Finding the right pressure for a target lattice parameter a of Ni3B (Pnma)

For Ni3B (Pnma), which pressure brings the lattice parameter a to 5.08 Å, give or take 0.01 Å? We find out by running r2SCAN in VASP. Keep in mind that the runs are limited to 0, 3, 6 and 12 GPa.

Starting at 0 GPa, we obtain 5.15 Å. So far the result is too high. We know that pressure usually shortens the lattice parameters. That points us to 3 GPa, and this run gives 5.13 Å.

From a linear estimate, the target should lie near 10.5 GPa. The closest setting available is 12 GPa, giving 5.08 Å. That meets the target, so we stop after three runs.

Here are all of these runs together, in the order in which we did them.

```
pressure (GPa)  a (Å)
0                5.15
3                5.13
12               5.08
```